**Sn (I4_1/amd): setting the lattice parameter a by share of Sn replaced by Si**

Our goal here: a lattice parameter a of 5.8346 Å for Sn (I4_1/amd), within 0.0500 Å, by choosing the right share of Sn replaced by Si. All runs are done with rSCAN in GPAW 26.7.0. Runs can only be done at the following settings: 0, 25, 50, 75 and 100 %.

The first run, at 75 %, gives 5.0952 Å. Since the value is too low and one run gives no direction, we try 100 % next, which gives 4.8245 Å. Drawing a straight line through the last two results, the target lies near 7 %. The nearest available setting, 0 %, gives 5.8593 Å. This is within the tolerance of the target, so the search stops here.